The task is to find, among 11 crystals that contain germanium, a crystal whose formation energy is -2.6652 eV/atom, to within 0.0700 eV/atom. Each candidate is calculated in turn with PBEsol in VASP 6.6.1.

We start from the mean atomic mass, which is known for all candidates. It is listed here:

| candidate | structure | mean atomic mass (u) |
|---|---|---|
| Co5Ru2Si2Ge2 | P3m1 | 63.5 |
| GeTeSe4 | Cmmm | 86.0 |
| SiGeSn2O8 | P-4m2 | 38.8 |
| Co3IrSi3Ge | Pm | 65.7 |
| Zr2Ge2PbC | I-4m2 | 91.2 |
| Sc2CdAuGe2 | Pmm2 | 90.8 |
| YAl2Ge2 | P-3m1 | 57.6 |
| GePb4C3 | Amm2 | 117.2 |
| HfSi2GeO8 | P222_1 | 36.3 |
| ZrVGe2 | P4/mmm | 71.9 |
| Si21GeSn2 | Cm | 37.5 |

Since earlier results for crystals that contain germanium show that a higher mean atomic mass mostly goes with a higher formation energy, we can use the mean atomic mass to guide the choice.

1. We begin with GeTeSe4. Its formation energy comes out as 0.1381 eV/atom.
2. This is too high, so a crystal with a lower mean atomic mass comes next: HfSi2GeO8, with 36.3 u. It gives -2.6328 eV/atom.

Since the result lies within the tolerance of the target, this is the crystal we were searching for.